This report tracks a search for the biaxial strain in the (100) plane that brings the band gap of As3N5 (Imm2) to 1.654 eV within 0.003 eV, using r2SCAN+rVV10 in VASP 6.6.1. Runs are possible only at -2.4, -1.2, 0, +1.2 and +2.4 %.

Run 1 at 0 % gives 1.623 eV. This is too low, and one run does not show which way to go, so a second run follows at +1.2 %. It gives 1.581 eV. The last two runs, joined by a straight line, point to about -0.9 %. The nearest setting available is -1.2 %, which gives 1.653 eV. The target, 1.654 eV, is met within tolerance. Search complete.